### Finding a crystal with a set minimum direct gap among crystals that contain gallium

Among 9 crystals that contain gallium, which reaches a minimum direct gap of 1.02 eV to within 0.10 eV? GPAW 26.7.0 calculations with HSE06@PBE, one candidate at a time, will tell. The calculations use structures relaxed previously with PBEsol.

The mean atomic mass of each candidate, known beforehand, is listed below.

```json
[
  {"candidate": "Sr2TaGaO6 (I4/m)", "mean atomic mass (u)": 52},
  {"candidate": "Ba2Ga2HgO6 (R-3m)", "mean atomic mass (u)": 65},
  {"candidate": "ZnGa4CdO8 (F-43m)", "mean atomic mass (u)": 42},
  {"candidate": "Al2GaN3 (I-4m2)", "mean atomic mass (u)": 28},
  {"candidate": "AlGaAg2O4 (Pc)", "mean atomic mass (u)": 47},
  {"candidate": "AlGaAu6F12 (R-3m)", "mean atomic mass (u)": 75},
  {"candidate": "Ga5InAs6 (Cm)", "mean atomic mass (u)": 76},
  {"candidate": "GaAlN2 (Cm)", "mean atomic mass (u)": 31},
  {"candidate": "Ga2B2PN3 (Amm2)", "mean atomic mass (u)": 29}
]
```

The mean atomic mass serves as a guide here, since earlier results for crystals that contain gallium show that a higher mean atomic mass mostly comes with a smaller minimum direct gap.

First run: AlGaAg2O4, giving 2.17 eV.

The result is above the target. We move to a higher mean atomic mass and take Ba2Ga2HgO6 (65 u), which gives 2.15 eV.

Too high, so next comes a crystal with a higher mean atomic mass: Ga5InAs6, at 76 u. It gives 0.95 eV.

This crystal is the one sought, and the search ends here.